Using VASP 6.6.1 with r2SCAN+rVV10, I searched for the biaxial strain in the (001) plane at which the volume per atom of Mg2CdGeS4 (Cm) comes to 19.113 Å³, within 0.040 Å³. For this check, the available settings are 0, +1, +2 and +3 %, so the answer has to come from one of those.

At 0 % the result is 18.836 Å³.

Stretching a crystal usually gives it more volume. Given that the value is too low, +2 % is the sensible next setting, and it gives 19.377 Å³.

The last two runs, joined by a straight line, hit the target at roughly +1.0 %. +1 % is the nearest setting I can use, and it gives 19.099 Å³.

That meets the target of 19.113 Å³ within the tolerance. The search is finished.

A summary of each run follows, listed in the order it was done.

```
strain (%)  volume per atom (Å³)
0                         18.836
2                         19.377
1                         19.099
```